From 10 crystals that contain magnesium, find one with a formation energy of -1.85 eV/atom, to within 0.10 eV/atom. Candidates are calculated singly with PBEsol in Quantum ESPRESSO 7.5. Given data: the mean nearest-neighbour distance of every candidate, taken from earlier calculations.

| candidate | mean nearest-neighbour distance (Å) |
|---|---|
| Mg2AuN (R3m) | 2.29 |
| Y4MgZnS8 (F-43m) | 2.50 |
| MgZn2O3 (I-4m2) | 1.97 |
| Mg5Hg (P2/m) | 3.00 |
| MgSiO3 (Pnma) | 1.84 |
| Mg4Ni3 (C2/m) | 2.46 |
| Mg3Cd3SeS5 (P3m1) | 2.48 |
| BaMgTeSe (R3m) | 3.00 |
| MgZn4Te3Se2 (I-4m2) | 2.56 |
| K2MgZnF6 (Fm-3m) | 2.16 |

Earlier results for crystals that contain magnesium show that those with a larger mean nearest-neighbour distance mostly have a higher formation energy. This guides the choice of the next candidate.

First comes Mg4Ni3. Its formation energy is -0.02 eV/atom. Above the target: a smaller mean nearest-neighbour distance is needed, and MgSiO3, at 1.84 Å, gives -2.76 eV/atom. By a linear estimate from the last two results, the target lies at a mean nearest-neighbour distance near 2.05 Å. Closest among the rest is MgZn2O3, at 1.97 Å, which gives -1.86 eV/atom. MgZn2O3 meets the target with -1.86 eV/atom, after three runs.